We have 11 crystals that contain titanium and want one whose density of states near the Fermi level is 0.422 states/eV per atom, give or take 0.040 states/eV per atom. The density of states near the Fermi level is calculated with PBEsol in the unnamed code, one candidate at a time. The table gives the known mean atomic mass of each candidate.

| candidate | mean atomic mass (u) |
|---|---|
| HfTi3N4 (Pm-3m) | 47 |
| Hf2TiVN4 (I4/mmm) | 64 |
| SrHfTi2O6 (Imm2) | 46 |
| Ti2NbGe6 (C222) | 69 |
| HfTi2MoSi4 (Pm) | 60 |
| TiS (WC type) | 40 |
| Ti3Ta2WSi2 (Pm) | 93 |
| TiTaC2 (Pmmn) | 63 |
| Ti3MoSi2 (Fmm2) | 49 |
| Sr2TiMoO6 (I4/m) | 42 |
| TiNbMo (I4mm) | 79 |

We lean on earlier results for crystals that contain titanium, in which a higher mean atomic mass mostly goes together with a higher density of states near the Fermi level.

1. The first candidate is Hf2TiVN4, and it gives 0.555 states/eV per atom.
2. The value is too high, so we went for HfTi2MoSi4, which has a lower mean atomic mass of 60 u. It gives 0.545 states/eV per atom.
3. To bring the value down to the target, we chose a crystal with a lower mean atomic mass, namely Ti3MoSi2 at 49 u. The result is 0.761 states/eV per atom.
4. Contrary to the rule of thumb, Ti3MoSi2 took us further from the target. Clearly the mean atomic mass doesn't decide everything, and the search goes on. To bring the value down to the target, we chose a crystal with a lower mean atomic mass, namely TiS at 40 u. The result is 0.190 states/eV per atom.
5. The result is below the target, so the next pick has a higher mean atomic mass. That is HfTi3N4, with 47 u, and it gives 0.420 states/eV per atom.

This is the one we were looking for, found after five runs.